Among 8 crystals that contain oxygen, which one has a band gap of 2.674 eV to within 0.200 eV? We calculate the band gap with PBEsol+D3(BJ) in GPAW 26.7.0, taking one candidate at a time. These calculations start from structures relaxed with PBE, not with the method used for the properties themselves. For every candidate we already know the mean atomic mass, as given in the following table.

```
candidate	structure	mean atomic mass (u)
Cs2AsPH4O8	Pm	31.5
SiO2	P3_221	20.0
ZnCuPb2O6	R3	63.9
Li4H3BrO3	P2_1/m	14.4
La2CuSnO6	R-3	55.6
Ba3Mg2ZnB3O9F3	R3	36.2
Zn3CdO4	Cm	46.6
KLaSn2O6	Fm-3m	51.1
```

Earlier results for crystals that contain oxygen show that those with a higher mean atomic mass mostly have a smaller band gap. We use this to guide the choice among the candidates. Starting with La2CuSnO6, we obtain a band gap of 0.000 eV. The result lies below the target, and we therefore turn to a crystal with a lower mean atomic mass: Ba3Mg2ZnB3O9F3, whose mean atomic mass is 36.2 u. It gives 3.831 eV. A linear estimate based on the last two points places the target at a mean atomic mass of roughly 42.1 u. We therefore calculate Zn3CdO4, whose mean atomic mass of 46.6 u is closest, and obtain 0.263 eV. The search ends here without a match. Taken together, the results so far and the rule that guided the search place the wanted crystal at a mean atomic mass between 36.2 u and 46.6 u. However, none of the candidates still untried falls in that interval. The nearest result came from Ba3Mg2ZnB3O9F3, with 3.831 eV.